The task is to find the share of Te replaced by Se that brings the mean nearest-neighbour distance of HgTe (zinc blende) to 2.736 Å. A deviation of up to 0.006 Å is accepted. We use RPBE in SIESTA 5.4.2. Only the settings 0, 25, 50, 75 and 100 % are available for runs.

First, a run at 25 %. It gives 2.799 Å. This is too high. One run does not show which way to go. So a second run is made at 75 %. It gives 2.747 Å.

The last step went the right way but not far enough. So the next run is at 100 %, further on. It gives 2.719 Å. Between the neighbouring settings 75 % and 100 %, the result passes the target of 2.736 Å. Neither result is within the tolerance. The closest value is 2.747 Å, from 75 %. A straight line between the two points meets the target at about 85 %.